# Screening crystals of space group R3m for a target density of states near the Fermi level

Among 9 crystals of space group R3m, we look for a density of states near the Fermi level of 0.39 states/eV per atom, within 0.02 states/eV per atom, and run PBEsol in the unnamed plane-wave code on one candidate at a time. Each candidate already has a calculated mean nearest-neighbour distance, shown in the table.

| candidate | mean nearest-neighbour distance (Å) |
|---|---|
| Si3C | 2.01 |
| MoSiC2 | 1.92 |
| TiN | 2.08 |
| BaPbO3 | 2.32 |
| NbSiC2 | 1.95 |
| Ga2In2Sb3As | 2.65 |
| VSiC2 | 1.90 |
| WSiC2 | 1.93 |
| Ga2In2AsN3 | 2.06 |

The search draws on earlier results for crystals of space group R3m, in which the density of states near the Fermi level is mostly lower where the mean nearest-neighbour distance is larger.

The first candidate is Si3C, and its density of states near the Fermi level comes out as 0.22 states/eV per atom. Since the value lies below the target, we choose a smaller mean nearest-neighbour distance and calculate MoSiC2 (1.92 Å), which gives 0.40 states/eV per atom. That matches the target of 0.39 states/eV per atom, and the search stops after two runs.